Finding a crystal with a given longitudinal speed of sound among crystals of space group P2/m

PET-OMat-S+D3(BJ) calculations in UPET 0.3.1 are run on 11 crystals of space group P2/m, one at a time, until one shows a longitudinal speed of sound of 7.9 km/s within 0.2 km/s.

Each candidate's mean nearest-neighbour distance is already available from earlier calculations, as shown here.

| candidate | mean nearest-neighbour distance (Å) |
|---|---|
| Sc5AlN6 | 2.186 |
| CaYScTe2Se2 | 2.794 |
| Ca2Mg4Se3S3 | 2.692 |
| Sc7InN8 | 2.231 |
| K8SnPbI12 | 3.345 |
| CaSc2Te2Se2 | 2.753 |
| YScAlInN4 | 2.195 |
| BiSbTe3 | 3.051 |
| Al2PBrCl2 | 2.261 |
| ScAlIn2N4 | 2.183 |
| Sc2AlIn3N6 | 2.203 |

Among crystals of space group P2/m, a larger mean nearest-neighbour distance has mostly gone with a lower longitudinal speed of sound in earlier results, and the search uses this.

The first candidate is Sc5AlN6, with a longitudinal speed of sound of 9.9 km/s. The value is too high. Moving to a larger mean nearest-neighbour distance, we take Al2PBrCl2, whose mean nearest-neighbour distance is 2.261 Å, and obtain 3.2 km/s. Drawing a straight line through the last two points gives a mean nearest-neighbour distance of about 2.208 Å for the target. Sc2AlIn3N6, with 2.203 Å, is the nearest remaining candidate and gives 7.1 km/s. Since the value falls short of the target, we pick YScAlInN4, with a smaller mean nearest-neighbour distance of 2.195 Å. Its result is 7.5 km/s. The search ends without a match. Based on the results so far and the rule guiding the search, the wanted crystal should have a mean nearest-neighbour distance between 2.186 Å and 2.195 Å, but none of the untried candidates falls in that range. The closest result was that of YScAlInN4, at 7.5 km/s.